We look for the shear strain between [11-20] and [1-100] that brings the mean nearest-neighbour distance of WMo3N4 (P-6m2) to 2.135 Å, allowing a deviation of 0.001 Å. Each run uses PET-OMAD-S in UPET. The available settings are 0, +1.12, +2.25 and +3.38 %, and no other values can be run.

The search begins with a run at +3.38 %, which gives 2.131 Å. Next comes +1.12 %, which gives 2.138 Å. It is chosen because the first run, made at the extreme setting, gave a value that was too low, so only settings on the opposite side are left to try. A linear estimate based on the last two runs gives about +2.1 %. Running at the nearest setting, +2.25 %, yields 2.135 Å. The search is therefore complete after three runs, with the result within the tolerance.